The task is to pick from 12 crystals that contain titanium one whose formation energy is -0.868 eV/atom, to within 0.100 eV/atom. I run PBEsol calculations in the unnamed plane-wave code for one candidate after another. I start from the mean nearest-neighbour distances found in earlier calculations, listed here for each candidate.

| candidate | mean nearest-neighbour distance (Å) |
|---|---|
| TiNb2 (CdI2 type) | 2.7770 |
| Ti2Sb2O7 (Fd-3m) | 2.0254 |
| ZrTi2C3 (Immm) | 2.1768 |
| TiVO4 (I-4m2) | 1.9081 |
| TiTaVAl5 (P4/mmm) | 2.7262 |
| Ba3ZrTi2O9 (P-3m1) | 2.1541 |
| Zr2Ti2SiGe (P4mm) | 2.6098 |
| HfTiN2 (R3m) | 2.0119 |
| TiAl2W5 (P-4m2) | 2.5433 |
| HfTiGe (R3m) | 2.5318 |
| TiAg (P-3m1) | 2.8032 |
| TiPtSi2 (Pm) | 2.4892 |

In earlier results for crystals that contain titanium, the formation energy is mostly higher when the mean nearest-neighbour distance is larger. This tells me which candidate to try. The first candidate is Zr2Ti2SiGe. Its formation energy is -0.505 eV/atom. Too high. I move to a smaller mean nearest-neighbour distance and choose TiPtSi2 (2.4892 Å), which gives -0.613 eV/atom. A straight line through the last two results puts the target at a mean nearest-neighbour distance of about 2.2044 Å. Of the crystals left, ZrTi2C3 comes nearest (2.1768 Å), and it gives -0.860 eV/atom. The result is within the tolerance, so this is the crystal I wanted.